A series of rev-vdW-DF2 calculations with VASP 6.6.1 was used to identify the share of B replaced by Ga at which the Young's modulus of BN (P-6m2) comes to 121.1 GPa, within 4.0 GPa. Calculations are available only at the following settings: 0, 16.7, 83.3 and 100 %.

The search started at 16.7 % with a result of 194.7 GPa.

The result is too high. Because one run does not reveal the trend, a further calculation at 83.3 % was carried out, giving 122.0 GPa. This agrees with the target of 121.1 GPa within the tolerance, and the search ends after two runs.